In this exercise, we search 11 crystals that contain molybdenum for one with a density of states near the Fermi level of 1.00 states/eV per atom, to within 0.03 states/eV per atom. Each candidate is calculated separately with PBEsol in SIESTA 5.4.2.

The table below lists the mean nearest-neighbour distance for each candidate, taken from earlier calculations.

```
candidate	structure	mean nearest-neighbour distance (Å)
NbMoN2	P4/mmm	2.17
HfMoSiC	R3m	2.28
TaW2MoC4	Pmm2	2.18
TiNbMo2	Heusler	2.74
Ta2Co3Mo3	Amm2	2.56
MgMoO3	Cmcm	2.04
W3Mo4	R3m	2.69
SrMoO3	cubic perovskite	2.14
VMoTe4	P2/m	2.70
Co2RuMo	P4/mmm	2.57
TaMo2CN2	P-6m2	2.18
```

We pick candidates with one trend in mind. In earlier results for crystals that contain molybdenum, a larger mean nearest-neighbour distance mostly came with a higher density of states near the Fermi level. The first candidate is HfMoSiC, and its density of states near the Fermi level comes out as 0.44 states/eV per atom. We need a higher result, which points to a larger mean nearest-neighbour distance. VMoTe4, with 2.70 Å, gives 0.66 states/eV per atom. That is too low, so the next candidate should have a larger mean nearest-neighbour distance: TiNbMo2, with 2.74 Å. It gives 1.08 states/eV per atom. This is where the search stops without a match. Going by the results so far and the rule we used to pick candidates, the crystal we want should have a mean nearest-neighbour distance between 2.70 Å and 2.74 Å. None of the untried candidates falls in that window. The closest we got was TiNbMo2, with 1.08 states/eV per atom.